This search looks for the pressure that brings the band gap of SnS2 (Fd-3m) to 1.890 eV within 0.004 eV. All runs use MN15-L in VASP 6.6.1. The crystal structures used here had been relaxed beforehand with HSE06. We can run the calculations at 0, 1, 2 and 3 GPa, and at no other settings.

At 0 GPa, the first result is 1.942 eV. Starting from an end setting gave a result that is too high. The search therefore proceeds in the one direction left open, to 2 GPa, where the result is 1.891 eV. With this result inside the tolerance, no further runs are needed.